We look among 12 crystals of three elements for one with a mean nearest-neighbour distance of 2.0020 Å, within 0.0400 Å. The candidates are calculated one after the other with optB88-vdW, using SIESTA.

The candidates, with their known mean atomic mass, are listed in the following table.

```
candidate,mean atomic mass (u)
SrSnBr4 (P4/nmm),87.7
PdPtGe2 (Pmc2_1),111.7
B3SbN4 (Imm2),26.3
In2AsP (P-4m2),83.9
ReSnTe4 (P2/m),135.9
Na2CuCl3 (P-3m1),36.0
CuSiP2 (I-42d),38.4
LiAlO2 (P4_12_12),16.5
Hf3TiO8 (I-42m),59.3
YCI (C2/m),75.9
ZrTi2C3 (I4/mmm),37.2
Hf3P2S3 (P-62m),86.7
```

Within crystals of three elements, earlier calculations suggest that a higher mean atomic mass usually comes with a larger mean nearest-neighbour distance. That tendency guides which candidate is tried next.

Starting with PdPtGe2, we obtain a mean nearest-neighbour distance of 2.5347 Å.

The result is above the target. We therefore move to a lower mean atomic mass and take Hf3TiO8 (59.3 u), which gives 1.9850 Å.

This crystal meets the requirement, and the search is complete.